### Effect of strain along [1-100] under uniaxial stress on the mean nearest-neighbour distance of HfTaSeS3 (P3m1)

The search determines the strain along [1-100] under uniaxial stress at which the mean nearest-neighbour distance of HfTaSeS3 (P3m1) reaches 2.5204 Å to within 0.0009 Å, using PBE+D3(BJ) calculations in the unnamed code. Values exist only at -2.25, -1.5, -0.75 and 0 %, with no intermediate settings.

At 0 % the result is 2.5232 Å.

The result is too high, and because stretching a crystal usually moves its atoms apart, the correction points toward -0.75 %. The run there gives 2.5185 Å. The target of 2.5204 Å lies between the results for the adjacent settings -0.75 % and 0 %, neither of which is within the tolerance. The search therefore ends without a match. The nearest result, 2.5185 Å, belongs to -0.75 %, and linear interpolation places the target at about -0.45 %.